### Search over shear strain between [010] and [100] for a target minimum direct gap in B4PN3 (Cm)

Calculations with GFN1-xTB in tblite serve to locate the shear strain between [010] and [100] at which B4PN3 (Cm) reaches a minimum direct gap of 3.40 eV, within 0.01 eV. Runs are possible at 0, +1.2, +2.4 and +3.6 % only, so the answer has to be one of these settings.

A first run is made at +3.6 % and gives 3.33 eV. With the first setting already at the limit of the range and its result too low, every remaining candidate lies on one side. Next in line is +2.4 %, with a result of 3.40 eV. With this value inside the tolerance, the search stops after two runs.